We want to find the share of As replaced by P at which LaPd2As2 (I4/mmm) has a volume per atom of 19.1 Å³, give or take 0.1 Å³. To find it, we run r2SCAN in the unnamed plane-wave code. Runs exist for 0, 25, 50, 75 and 100 %. Those are the only settings we can pick from.

So first we try 50 %. That gives 18.6 Å³. We're below the target, and from one run we can't see which way to go. The next run, at 25 %, gives 19.1 Å³. Since this is within the tolerance of the target value, there is no need for another run.